# Screening of films with (11-20) faces by electron affinity

Sought: a crystal among 10 films with (11-20) faces whose electron affinity is 3.56 eV, within 0.04 eV. The electron affinity is obtained with r2SCAN in the unnamed code, for one candidate at a time. Prior to these calculations, all structures were relaxed with PBE. For each candidate, the band gap had already been calculated. These values are collected in the table below.

\begin{tabular}{lrrr}
\hline
candidate & crystal structure & film & band gap (eV) \\
\hline
Ga3InSb4(11-20) & R3m & 11.2 Å & 0.69 \\
GeSn(11-20) & R-3m & 8.8 Å, H-capped & 0.46 \\
LaAgO2(11-20) & P6\_3/mmc & 9.6 Å & 2.69 \\
AlAgTe2(11-20) & R-3m & 4.1 Å & 2.51 \\
Ga2AsN(11-20) & R3m & 3.6 Å & 2.27 \\
PtTeSe(11-20) & P3m1 & 3.9 Å & 0.66 \\
KSbO3(11-20) & R-3 & 8.2 Å & 2.70 \\
Ge3C(11-20) & P-6m2 & 7.3 Å & 0.18 \\
Ga5AsP4(11-20) & R3m & 7.9 Å & 1.49 \\
GaInBAs3(11-20) & P3m1 & 3.9 Å & 1.81 \\
\hline
\end{tabular}

Earlier results for films with (11-20) faces show that those with a larger band gap mostly have a smaller electron affinity. This was used to guide the choice of candidates.

The calculation for the first candidate, AlAgTe2(11-20), yields 3.32 eV.

With the result too low, Ga2AsN(11-20) is taken next, as its band gap of 2.27 eV is smaller. It gives 3.41 eV.

A straight line through the last two results puts the target at a band gap of about 1.87 eV. Of the remaining candidates, GaInBAs3(11-20) comes closest (1.81 eV), and it gives 3.75 eV.

The search was stopped after three runs. A band gap between 1.81 eV and 2.27 eV is expected for the wanted crystal, as inferred from the results collected and from the rule followed in the search. None of the candidates left untried lies in that interval. Of the crystals computed, Ga2AsN(11-20) came closest, with 3.41 eV.